## Locating a given longitudinal speed of sound among crystals of space group C2/m that contain phosphorus

Calculations with PBEsol in the unnamed code are used to find, among 10 crystals of space group C2/m that contain phosphorus, one whose longitudinal speed of sound equals 7.6 km/s within 0.2 km/s. One candidate is calculated at a time.

Values of volume per atom from earlier calculations are available for all candidates and are shown here.

```
candidate    volume per atom (Å³)
BaSrCd4P4                    23.9
SrCaZn4P4                    19.2
MoP2                         14.3
Na2Ag7P3                     28.5
Na7Ag2P3                     36.2
Ac4AsPH4Br2                  21.7
Ru3OsP8                      14.4
SrCaCd4P4                    22.4
TaAsP                        16.5
RuOs3P8                      14.5
```

For crystals of space group C2/m that contain phosphorus, earlier results indicate that volume per atom and longitudinal speed of sound mostly move in opposite directions. Candidates with a larger volume per atom are therefore expected to have a lower longitudinal speed of sound.

BaSrCd4P4 is taken first. Its longitudinal speed of sound comes out as 4.4 km/s.

Too low, so the search moves to a smaller volume per atom. MoP2, with 14.3 Å³, gives 7.7 km/s.

The search therefore ends with this crystal, having required two runs in total.